The in-plane stress of HfZn2SnO6 (R3) depends on the biaxial strain in the (10-10) plane. Which biaxial strain in the (10-10) plane gives -4.12 GPa, within 0.40 GPa? PBE calculations in the unnamed code are used to find out. Runs are available only at -1.6, -0.8, +0.8 and +1.6 %.

At -0.8 %, the first run gives -2.01 GPa.

Current value: too high. It is known that more stretching needs more tensile stress. That points to -1.6 %, which gives -4.16 GPa.

This meets the target of -4.12 GPa. No further runs.

An interpolation between the runs puts exactly -4.12 GPa at about -1.585 %.